# Finding the strain along [010] under uniaxial stress at which Mo4SeS7 (Cm) reaches a set band gap

This search varies the strain along [010] under uniaxial stress for Mo4SeS7 (Cm). The target band gap is 0.82 eV, within 0.01 eV. Each run is a calculation with r2SCAN+D3(BJ) in VASP. Only the settings 0, +0.5, +1 and +1.5 % can be computed.

At 0 %, the first run gives 0.94 eV. The value from the first run is too high. That run used an extreme setting, so only one direction is left. We take +1 % next. The result is 0.86 eV.

A straight line through the last two runs reaches the target at about +1.50 %. The nearest available setting is +1.5 %. It gives 0.82 eV. This matches 0.82 eV within the tolerance. The search stops after three runs.